# Matching a target Fermi velocity among crystals of the CsCl type

Calculations with rVV10 in VASP 6.6.1 were made for one candidate after another, to find among 10 crystals of the CsCl type one with a Fermi velocity of 3.2 ×10⁵ m/s within 0.2 ×10⁵ m/s.

The known values of mean atomic mass for the candidates were:

```
candidate  mean atomic mass (u)
NbV                        71.9
TaNb                      136.9
MgSc                       34.6
YZn                        77.1
PtSi                      111.6
ScCu                       54.3
NbW                       138.4
TiNb                       70.4
AlCo                       43.0
NbRu                       97.0
```

For crystals of the CsCl type, earlier results showed that the Fermi velocity was mostly higher where the mean atomic mass was higher. The search made use of this. The first candidate was TaNb, with a Fermi velocity of 5.4 ×10⁵ m/s. The value lay above the target. NbRu, with a lower mean atomic mass of 97.0 u, was calculated next and gave 3.1 ×10⁵ m/s. With this result, the crystal that had been sought was found after two runs.